SiGe2Sn (P3m1): strain along [11-20] under uniaxial stress required for a given uniaxial stress

Calculations with LDA in GPAW are used to find the strain along [11-20] under uniaxial stress at which the uniaxial stress of SiGe2Sn (P3m1) equals -1.77 GPa to within 0.30 GPa. Calculations are restricted to the settings -3, -1.5, +1.5 and +3 %.

Starting at +1.5 %, the result is 1.55 GPa. The result so far is too high, and more stretching needs more tensile stress. On that basis the search continues with -3 %, which returns -3.37 GPa.

A straight line through the two latest points meets the target near -1.5 %, so -1.5 % is chosen. Result: -1.63 GPa. The search ends here, since the result is close enough to the target. Total: three runs.